The question is at which share of Si replaced by Ge the band gap of SiC (single layer) reaches 2.19 eV, within 0.02 eV. Calculations with PBE in GPAW 26.7.0 answer it. Values can be obtained at 0, 25, 50, 75 and 100 %, but not in between.

The first setting is 100 %. It gives 2.09 eV. Too low a result at the end of the range leaves only one direction open. The first run gave such a result. The next run therefore uses 50 %. It yields 2.29 eV. A straight line through the last two points crosses the target at about 75 %. The run at 75 %, the nearest setting, gives 2.19 eV. That is within the tolerance, so no further run is needed.

The table below lists all runs in the order in which they were made.

| share replaced (%) | band gap (eV) |
|---|---|
| 100 | 2.09 |
| 50 | 2.29 |
| 75 | 2.19 |